**Which of the crystals that contain rubidium has the required linear thermal expansion coefficient at 300 K**

This search goes through 12 crystals that contain rubidium one at a time, calculating the linear thermal expansion coefficient at 300 K with PET-OMAD-S in UPET, until one reaches 43.51 ×10⁻⁶/K within 1.00 ×10⁻⁶/K. For each candidate, the shear modulus from earlier calculations is as follows:

| candidate | structure | shear modulus (GPa) |
|---|---|---|
| Rb4I3Br | Pm-3m | 5 |
| RbKCl2 | P4/mmm | 9 |
| Rb3KCl4 | Pm-3m | 9 |
| Rb2HgO2 | I4/mmm | 12 |
| Rb4IBr3 | Pm-3m | 6 |
| RbI | CsCl type | 7 |
| RbCu4S3 | P4/mmm | 19 |
| Cs3RbPd2C4 | Cm | 12 |
| RbK3F4 | Pm-3m | 16 |
| CsRbPdC2 | P3m1 | 14 |
| RbKF2 | P4/mmm | 16 |
| RbBiS2 | R-3m | 23 |

Earlier results for crystals that contain rubidium suggest that the linear thermal expansion coefficient at 300 K is mostly smaller where the shear modulus is higher, and the search uses this as a guide.

The search starts with RbBiS2, giving 23.36 ×10⁻⁶/K.

Too low. A lower shear modulus should help, so CsRbPdC2 (14 GPa) comes next, giving 19.53 ×10⁻⁶/K.

The rule of thumb fails for CsRbPdC2, whose result moved away from the target. Clearly the shear modulus is not the whole story, and the search continues. Since the value falls short, we chose Rb4IBr3, with a lower shear modulus of 6 GPa, and obtained 48.87 ×10⁻⁶/K.

A straight line through the last two results puts the target at a shear modulus of about 7 GPa. Of those left, RbI comes nearest (7 GPa), and it gives 43.30 ×10⁻⁶/K.

So this is the one, and the search is complete after four runs.